# The band gap of crystals that contain mercury and the search for a target value

The task here is to find, among 10 crystals that contain mercury, a crystal whose band gap is 0.42 eV within 0.03 eV. Each candidate is calculated in turn with PBE in VASP.

The table below lists the formation energy of each candidate, as known from earlier calculations.

| candidate | structure | formation energy (eV/atom) |
|---|---|---|
| Hg3SI | Pm-3m | 0.01 |
| Hg2PbP2 | P-4m2 | 0.32 |
| CaHgGeSe3 | P-6 | -0.58 |
| AlInHgO4 | R3m | -1.62 |
| Hg3TeSe2 | P-3m1 | -0.03 |
| Na8InHg3Pb4 | P-6m2 | -0.16 |
| Mg5HgTe4Se2 | P3m1 | -0.86 |
| CdHg3Sb4S8Cl4 | Pm | -0.40 |
| Mg2Zn3Hg3S8 | P3m1 | -0.67 |
| Zr4CoHg | I422 | -0.09 |

Earlier results for crystals that contain mercury show that those with a higher formation energy mostly have a smaller band gap. We use this to guide the choice among the candidates. The first candidate is Zr4CoHg. Its band gap is 0.00 eV. We are below the target, so a crystal with a lower formation energy comes next. For Mg2Zn3Hg3S8, with -0.67 eV/atom, the value is 0.43 eV. This is close enough to the target of 0.42 eV, so this is the crystal we set out to find.